## Which of the crystals that contain molybdenum has the maximum zone-centre phonon frequency without LO shift I need

Goal: find which of 9 crystals that contain molybdenum comes to a maximum zone-centre phonon frequency without LO shift of 282 cm⁻¹, within 10 cm⁻¹. I ran PET-OMAD-S in UPET, one candidate after another.

The table below gives the mean nearest-neighbour distance of each candidate, taken from earlier calculations.

```
candidate          mean nearest-neighbour distance (Å)
ZrTa2MoSi8 (C222)                                 2.55
Nb3AlPtMo3 (R3)                                   2.55
TiAl6Mo (C2/m)                                    2.67
Ti7MoN8 (P2/m)                                    2.09
TiAlMoC (P-6m2)                                   2.27
V2Ru3MoSi3 (Amm2)                                 2.43
Ti2RuMoN2 (Imm2)                                  2.06
TiWMo2Si8 (I-4m2)                                 2.60
Ti2PtMo (Heusler)                                 2.69
```

The choice follows a trend seen earlier among crystals that contain molybdenum, where a larger mean nearest-neighbour distance mostly goes with a lower maximum zone-centre phonon frequency without LO shift.

For Ti7MoN8, the first one I calculated, the maximum zone-centre phonon frequency without LO shift is 624 cm⁻¹. That is too high, so next is a crystal with a larger mean nearest-neighbour distance: TiWMo2Si8, with 2.60 Å. It gives 392 cm⁻¹. Since the result is above the target, I picked Ti2PtMo, with a larger mean nearest-neighbour distance of 2.69 Å. Its result is 250 cm⁻¹. Linear estimate: mean nearest-neighbour distance of about 2.67 Å. Nearest candidate left: TiAl6Mo (2.67 Å), result 360 cm⁻¹. After four runs, the search ends without a match. Going by the results so far and the rule I used to pick candidates, the crystal I am after should have a mean nearest-neighbour distance between 2.67 Å and 2.69 Å, but none of the untried candidates falls in that range. The closest I got was Ti2PtMo, at 250 cm⁻¹.